We looked for the biaxial strain in the (0001) plane at which the strain normal to the plane of GaS (R-3m) comes to -0.75 %, give or take 0.10 %. All runs were done with LDA in CP2K. Runs exist for -2.4, -1.2, +1.2 and +2.4 % and for no other settings.

The first run, at -1.2 %, gives 0.71 %. The value so far is too high. Since a crystal that is stretched in a plane usually gets thinner across it, the next setting to try is +2.4 %, which gives -1.51 %. Going by a straight line through the last two runs, the target should be at about +1.2 %. Running at the nearest setting, +1.2 %, gives -0.77 %. That is within the tolerance, so the search stops here.